# The biaxial strain in the (10-10) plane at which ZrCdO3 (R3c) reaches a target volume per atom

The aim was to find the biaxial strain in the (10-10) plane that brings the volume per atom of ZrCdO3 (R3c) to 13.37 Å³, within 0.01 Å³. The calculations used MACE-MPA-0+D3(BJ) in MACE. Only the settings -0.5, 0, +0.5 and +1 % can be computed.

The initial run at 0 % resulted in 13.27 Å³.

So far the result is too low. It is known that stretching a crystal usually gives it more volume. The search therefore moves to +1 %. There the value is 13.41 Å³.

A linear estimate from the last two runs places the target near +0.71 %. We used the nearest available setting, +0.5 %, and obtained 13.34 Å³.

No available setting meets the tolerance. The results for +0.5 % and +1 %, two adjacent settings, lie on either side of 13.37 Å³. The better of these is +0.5 %, giving 13.34 Å³. Interpolating linearly between them, the target would be reached at about +0.71 %.